## A survey of crystals that contain indium for a prescribed Young's modulus

Which of 13 crystals that contain indium has a Young's modulus of 65.85 GPa, to within 2.00 GPa? To answer this, the Young's modulus is calculated with SevenNet-0 in SevenNet 0.13.0 for one candidate at a time. Previous calculations supply the following values of the mean nearest-neighbour distance for the candidates.

<table>
<tr><th>candidate</th><th>mean nearest-neighbour distance (Å)</th></tr>
<tr><td>AlIn3Sb2P2 (Cm)</td><td>2.58</td></tr>
<tr><td>In3SbAsP (P3m1)</td><td>2.65</td></tr>
<tr><td>Ga4InSb2P3 (Cm)</td><td>2.46</td></tr>
<tr><td>In2BiAs (P-4m2)</td><td>2.78</td></tr>
<tr><td>InSb (wurtzite)</td><td>2.87</td></tr>
<tr><td>AlInCu (half-Heusler)</td><td>2.64</td></tr>
<tr><td>CrInCN (P4/mmm)</td><td>2.25</td></tr>
<tr><td>Al2In4Sb5P (P3m1)</td><td>2.72</td></tr>
<tr><td>In4CdSb4S (R3m)</td><td>2.77</td></tr>
<tr><td>AlGaIn2As2P2 (Pm)</td><td>2.47</td></tr>
<tr><td>Zr3AlIn2 (P4/mmm)</td><td>3.03</td></tr>
<tr><td>In6AsP5 (C222)</td><td>2.58</td></tr>
<tr><td>Ga2In3P5 (R3m)</td><td>2.46</td></tr>
</table>

Previous results for crystals that contain indium indicate that the Young's modulus is mostly lower where the mean nearest-neighbour distance is larger. This relation informs the selection.

In3SbAsP is calculated first and gives 36.93 GPa. Since the value falls short of the target, the next candidate should have a smaller mean nearest-neighbour distance. The choice falls on AlGaIn2As2P2 (2.47 Å), which gives 66.01 GPa. This crystal thus satisfies the criterion, and the search ends here.